### Finding a crystal with a given minimum direct gap among crystals that contain silver

Using AM05 in VASP 6.6.1, we calculate the minimum direct gap of 9 crystals that contain silver one at a time until we find one that reaches 2.26 eV within 0.07 eV. The geometries entering these calculations come from a prior relaxation with r2SCAN. As a guide, the following table gives the known mean atomic mass of each candidate.

```
candidate	structure	mean atomic mass (u)
Ag2SiTe3	Cmc2_1	104.4
Cs2AgSbBr6	Fm-3m	97.5
K2AgSbF6	Fm-3m	42.2
K2AgSbI6	Fm-3m	106.9
Ag2PbO2	I4_1/amd	91.0
TlAgS	Pnma	114.8
K2AgSbBr6	Fm-3m	78.7
LiScAg2Cl6	Fm-3m	48.0
MgAg2SnS4	I-42m	60.9
```

Earlier results for crystals that contain silver show that those with a higher mean atomic mass mostly have a smaller minimum direct gap, and this guides our choice among the candidates.

Beginning with Ag2SiTe3, we find a minimum direct gap of 0.54 eV. As the last result is too low, we pick LiScAg2Cl6, whose mean atomic mass of 48.0 u is lower, and find 1.67 eV. Since the value is too low, the search turns to a lower mean atomic mass, choosing K2AgSbF6 (42.2 u). It gives 2.81 eV. At this point the search can go no further. The rule we have followed, together with what the calculations have shown, puts the mean atomic mass of the wanted crystal somewhere between 42.2 u and 48.0 u, yet none of the remaining candidates lies there. Of everything computed in the three runs, the value for K2AgSbF6 came closest, at 2.81 eV.